### Transverse strain of WTe2 (Pmn2_1) as a function of strain along [010] under uniaxial stress

The task is to determine the strain along [010] under uniaxial stress that brings the transverse strain of WTe2 (Pmn2_1) to −0.68 %, allowing a deviation of 0.08 %. Each run is a PBE+D3(BJ) calculation in VASP. Consider only -2, -1, +1 and +2 %, since runs at any other setting are not possible here.

We begin at −1 % and obtain 0.37 %. The value so far is too high. Since a crystal that is stretched in one direction usually shrinks across it, the next setting is +2 %. It gives −0.71 %. The tolerance is satisfied, and the search is complete. Interpolated between the runs, the setting for exactly −0.68 % is about +1.92 %.